## Picking one of the crystals that contain calcium by its mean nearest-neighbour distance

Here we ask which of 10 crystals that contain calcium comes within 0.04 Å of a mean nearest-neighbour distance of 2.77 Å. Calculations with r2SCAN in the unnamed plane-wave code are run for one candidate after another. We already know the mean atomic mass of all candidates, as the following table shows.

| candidate | mean atomic mass (u) |
|---|---|
| CaLi2Ag3 (P-3m1) | 62.93 |
| CaMgSn2O6 (R3) | 39.78 |
| Sr2CaTi3O9 (P4/mmm) | 33.53 |
| Ca2TaBiO6 (P4/mmm) | 56.61 |
| CaCu2Sn2 (I4/mmm) | 80.92 |
| CaLa2Se4 (I-42d) | 90.54 |
| CaLaMg4 (F-43m) | 46.03 |
| Ca2CdHgS4 (P3m1) | 65.17 |
| CaPd2Si2 (I4/mmm) | 61.82 |
| CaMgAlAgS4 (I-4) | 40.93 |

When choosing among crystals that contain calcium, it helps that a higher mean atomic mass has mostly gone with a larger mean nearest-neighbour distance in earlier results for such crystals. We let this guide the search.

First up is CaMgSn2O6. Its mean nearest-neighbour distance is 2.07 Å. The result is below the target. We therefore move to a higher mean atomic mass and try CaCu2Sn2 (80.92 u), which gives 2.74 Å. This is the crystal we were looking for.